We search for the biaxial strain in the (100) plane that brings the strain normal to the plane of BaCaZrHfO6 (I-4) to -0.358 % ± 0.070 %. All runs use r2SCAN in VASP. Runs are possible only at -1, -0.5, +0.5 and +1 %.

A first calculation at -0.5 % yields 0.373 %.

The value so far is too high. Since a crystal that is stretched in a plane usually gets thinner across it, the next setting is +0.5 %. It gives -0.374 %.

The target is met within the tolerance, and the search is complete.